Search over biaxial strain in the (0001) plane for HgO (P3_221). Target in-plane stress: 0.3 GPa ± 0.1 GPa. Method PBE+D3(BJ), program VASP. Only -1.5, -0.75, +0.75 and +1.5 % are open for calculation.

Starting at -0.75 %: -0.4 GPa.

Current result: too low. Because more stretching needs more tensile stress, +0.75 % is the setting to try next. The run gives 0.4 GPa. The target is met within tolerance after two runs. No further runs.